The lattice parameter a of RuPbO3 (cubic perovskite) depends on the pressure. Runs with PBE in the unnamed code are used to find where it comes to 3.932 Å, within 0.004 Å. Runs can only be done at 0, 2.5, 5, 7.5 and 10 GPa. Nothing in between is available.

We start at 0 GPa and obtain 3.990 Å. We know that pressure usually shortens the lattice parameters. With the value so far too high, the next setting to try is 5 GPa. It gives 3.951 Å. A straight line through the last two runs reaches the target at about 7.4 GPa. The nearest available setting is 7.5 GPa, which gives 3.934 Å. The search ends at 7.5 GPa, where the value of 3.934 Å meets the target of 3.932 Å.